### Locating a crystal of a given shear modulus among crystals of four elements

The target is a shear modulus of 34.07 GPa, within 0.70 GPa, among 10 crystals of four elements. We evaluate the candidates singly with PBE+D3(BJ) in VASP.

From earlier calculations, the volume per atom of each candidate is known:

| candidate | structure | volume per atom (Å³) |
|---|---|---|
| ZrSnSe2S2 | P2/m | 23.9 |
| ZnCdAsI | P3m1 | 29.2 |
| Sb4Te3Se2S | Cm | 28.3 |
| W2Mo2SeS7 | Pm | 17.6 |
| HfTiN2Cl2 | Pmm2 | 17.8 |
| Hf2TeSeS2 | P3m1 | 23.9 |
| TiPtSe3S | P3m1 | 20.2 |
| As2Te2ICl | P3m1 | 28.5 |
| GaInTeSe | P-3m1 | 29.6 |
| ZrHf2Se2S4 | C2/m | 22.5 |

Among crystals of four elements, a larger volume per atom mostly goes with a lower shear modulus, according to earlier results. The search uses this to pick the next candidate.

For ZnCdAsI, the first candidate, we obtain a shear modulus of 11.94 GPa. Since the value lies below the target, we choose a smaller volume per atom and calculate HfTiN2Cl2 (17.8 Å³), which gives 34.32 GPa. That matches the target of 34.07 GPa, and the search stops after two runs.